# Finding the biaxial strain in the (0001) plane that gives Ge2Sn4Te5Se (P3m1) a chosen volume per atom

We look for the biaxial strain in the (0001) plane that brings the volume per atom of Ge2Sn4Te5Se (P3m1) to 31.4 Å³, with a tolerance of 0.1 Å³, using PBE calculations in GPAW 26.7.0. The set of available settings is limited to -3, -1.5, 0, +1.5 and +3 %.

The first calculation is made at -1.5 % and gives 30.1 Å³.

The value so far is too low. Since stretching a crystal usually gives it more volume, the next setting should be 0 %, which gives 30.5 Å³.

From a straight line through the two most recent points, the target lies near +3.4 %. At +3 %, the nearest available setting, the result is 31.4 Å³.

This is within the tolerance, so the search stops here.